This search goes through 11 crystals that contain molybdenum, calculating the Fermi velocity of each in turn with TPSS in Quantum ESPRESSO 7.5, until one reaches 2.53 ×10⁵ m/s within 0.20 ×10⁵ m/s. Prior to these calculations, r2SCAN was used to relax the structures. Each candidate's mean atomic mass is known in advance and listed below.

```
candidate,mean atomic mass (u)
HfMoCN (P3m1),75
TiRu2Mo (P4/mmm),86
NbMo (Cmmm),94
TaMo3 (Cu3Au type),117
NbMo (CsCl type),94
WMo (R-3m),140
NbMo (R-3m),94
TiMoCN (P3m1),42
WMo (CsCl type),140
ZrMoCN (P3m1),53
MoP (NiAs type),63
```

The choice is guided by earlier results for crystals that contain molybdenum: where the mean atomic mass is higher, the Fermi velocity is mostly higher too.

With WMo (R-3m) as the starting point, the result is 6.79 ×10⁵ m/s. With the value too high, HfMoCN is tried next for its lower mean atomic mass of 75 u. Result: 3.12 ×10⁵ m/s. Drawing a straight line through the last two points suggests a mean atomic mass of roughly 65 u, so MoP (63 u) is next. It gives 5.92 ×10⁵ m/s. The result for MoP moved away from the target, against the rule of thumb, so mean atomic mass is not all that counts. The search goes on. With the value too high, TiMoCN is tried next for its lower mean atomic mass of 42 u. Result: 2.58 ×10⁵ m/s. This is the crystal that was looked for. It meets 2.53 ×10⁵ m/s, and the search needed four runs.